**Searching films that contain indium for a chosen surface energy**

Here we have 9 films that contain indium. We want one whose surface energy is 0.79 J/m², give or take 0.03 J/m². The runs use PBEsol in Quantum ESPRESSO 7.5, one candidate at a time.

The mean nearest-neighbour distance of every candidate is known from earlier calculations. Here they are.

```
candidate,crystal structure,film,mean nearest-neighbour distance (Å)
Ga2InAsP2(010),Imm2,6.0 Å,2.419
AlInCu2O4(11-20),P-3m1,6.1 Å,1.849
In2Hg(100),I4/mmm,8.6 Å,3.136
AlInO3(11-20),R3c,5.2 Å,1.910
GaInO3(0001),R-3,14.1 Å,1.986
InN(10-10),wurtzite,6.1 Å,2.063
InAs(110),zinc blende,4.3 Å,2.587
Ga2In2SbAs3(010),Cm,8.4 Å,2.526
In2SbP(11-20),R-3m,3.9 Å,2.609
```

For films that contain indium, earlier results link mean nearest-neighbour distance and surface energy. Where the mean nearest-neighbour distance is larger, the surface energy is mostly lower. This helps us pick candidates. Our first choice is AlInO3(11-20). The calculated surface energy is 1.30 J/m². The value is above the target. Next comes InAs(110), whose mean nearest-neighbour distance is larger at 2.587 Å. The result is 0.46 J/m². The straight line through the last two results reaches the target at a mean nearest-neighbour distance of about 2.321 Å, and Ga2InAsP2(010) (2.419 Å) is closest among those left. It gives 0.78 J/m². It is within the tolerance, so the search ends with this crystal.